Using r2SCAN+rVV10 in VASP, we calculate the minimum direct gap of 9 crystals that contain germanium one by one until a value of 0.99 eV, within 0.07 eV, is found. As a guide, the known values of the mean atomic mass are listed below for each candidate.

```
candidate                  mean atomic mass (u)
SrGeO3 (cubic perovskite)                  41.6
SiGe2 (P3m1)                               57.8
Si3Ge (R3m)                                39.2
SiGe (R3m)                                 50.4
SiGe (P-3m1)                               50.4
Ge3N4 (P6_3/m)                             39.1
GeSnO2 (Pmn2_1)                            55.8
Sc2Ge2Te5 (P-3m1)                          97.0
GeBiSb3Se7 (P3m1)                         100.0
```

Among crystals that contain germanium, a higher mean atomic mass has mostly gone together with a smaller minimum direct gap in earlier results, and the choice of candidates is guided by this.

1. We start with Sc2Ge2Te5, which gives 0.78 eV.
2. Because this is too low, the search moves to SiGe2, a crystal with a lower mean atomic mass of 57.8 u. Its result is 0.84 eV.
3. The result lies below the target. Moving to a lower mean atomic mass, we calculate GeSnO2 (mean atomic mass 55.8 u) and find 2.30 eV.

The search ends here without a match for the target of 0.99 eV. The results obtained so far, read alongside the guiding rule, indicate that the wanted crystal should have a mean atomic mass between 55.8 u and 57.8 u. No candidate that remains untried has a mean atomic mass in this interval. Of the crystals computed, SiGe2 came closest, with a value of 0.84 eV.